Finding a target minimum direct gap among crystals that contain indium

Which of 15 crystals that contain indium has a minimum direct gap of 1.95 eV, within 0.07 eV? The minimum direct gap is calculated for one candidate at a time, with PBEsol in the unnamed code.

We start from earlier calculations. They give the following formation energy for the candidates.

| candidate | formation energy (eV/atom) |
|---|---|
| Al2In2As3P (Pm) | -0.315 |
| ZnGaIn3CdO8 (R3m) | -1.569 |
| Al2GaIn3N6 (Cm) | -0.481 |
| AlGaIn2O6 (Cm) | -1.964 |
| InB2N3 (C2/m) | -0.401 |
| GaInAsP (Pmm2) | -0.255 |
| AlIn2SbP2 (P3m1) | -0.195 |
| GaIn3P4 (R3m) | -0.233 |
| Al2GaInP4 (P-4m2) | -0.431 |
| Cs2InAgF6 (Fm-3m) | -2.364 |
| Al2Ga2InAs5 (Imm2) | -0.327 |
| Al2In3Sb5 (Imm2) | -0.089 |
| GaInP2 (P-4m2) | -0.285 |
| Sc2In2BN5 (Cm) | -0.674 |
| InPSe2S2 (C2) | -0.314 |

Earlier results for crystals that contain indium show a trend. Those with a higher formation energy mostly have a smaller minimum direct gap. This guides the choice. Candidate one is GaIn3P4. Its calculated minimum direct gap is 0.49 eV. Below target, so the search turns to a lower formation energy. AlGaIn2O6 has -1.964 eV/atom and gives 1.54 eV. This falls short. A lower formation energy should help, so Cs2InAgF6 is tried. Its formation energy is -2.364 eV/atom, its result 1.94 eV. This is within the tolerance. It is the crystal we were looking for.